We have 10 crystals of space group R-3m. We want one with a band gap of 0.64 eV, give or take 0.07 eV. Each candidate is calculated separately with r2SCAN in VASP. Before these calculations, the crystal structures had been relaxed. The method for that was PBEsol.

For each candidate, the mean atomic mass is already known. Here it is:

```
candidate   mean atomic mass (u)
CoPtMo2Si2                    84
CsNdTe2                      133
ZnGeN2                        42
AgBiS2                        95
NaCoO2                        28
NbVC2                         42
VMoN2                         44
NaLiCo2O4                     26
Mn2GaInNi4                    66
Sc6InN7                       34
```

Here is a rule of thumb for crystals of space group R-3m. When the mean atomic mass is higher, the band gap is mostly smaller. Earlier results support this, and we use it to choose. We start with NbVC2. The result is 0.00 eV. That is too low. So we want a crystal whose mean atomic mass is lower. We take NaLiCo2O4, with a mean atomic mass of 26 u. It gives 1.78 eV. The last two results define a straight line. That line reaches the target near a mean atomic mass of 36 u. So we take Sc6InN7, at 34 u, and get 0.62 eV. That is close enough to the target. This crystal is the one, and it took three runs to find.